This entry searches for the biaxial strain in the (10-10) plane at which the volume per atom of SiC (P6_3mc) is 10.44 Å³, allowing 0.01 Å³. PBEsol calculations in VASP 6.6.1 supply the values. The calculations can be set up at -0.5, 0, +0.5 and +1 %, and at no other settings.

At -0.5 % the result is 10.27 Å³. So far the result is too low. It is known that stretching a crystal usually gives it more volume. That points to 0 % as the next setting, and it gives 10.35 Å³. A linear estimate from the last two points puts the target near +0.56 %. I run at +0.5 %, the closest setting, and get 10.44 Å³. This meets the target of 10.44 Å³ within the tolerance, which ends the search.

The runs described so far are listed below in the order in which they were done.

```
strain (%)  volume per atom (Å³)
-0.5                       10.27
0                          10.35
0.5                        10.44
```